## Which pressure brings CeGd3O4 (Amm2) to the desired volume per atom

I looked for the pressure at which CeGd3O4 (Amm2) has a volume per atom of 17.60 Å³, allowing 0.10 Å³ either way, using PBE in the unnamed code. The calculations can only be carried out at 0, 5, 10 and 15 GPa, so the answer is limited to these settings.

At 0 GPa, the first calculation gave 19.89 Å³.

With the result too high, I relied on the fact that pressure lowers the volume per atom. That points towards 5 GPa, which gave 18.95 Å³.

On a straight line through the two latest runs, the target falls at about 12.2 GPa. The run at 10 GPa, the closest available, gave 18.19 Å³.

A linear estimate based on the last two runs gives about 13.9 GPa, so I took the nearest available setting, 15 GPa. It gave 17.56 Å³.

With this result the target is met within the tolerance, after four runs.

The following table summarises each run in turn, from first to last.

| pressure (GPa) | volume per atom (Å³) |
|---|---|
| 0 | 19.89 |
| 5 | 18.95 |
| 10 | 18.19 |
| 15 | 17.56 |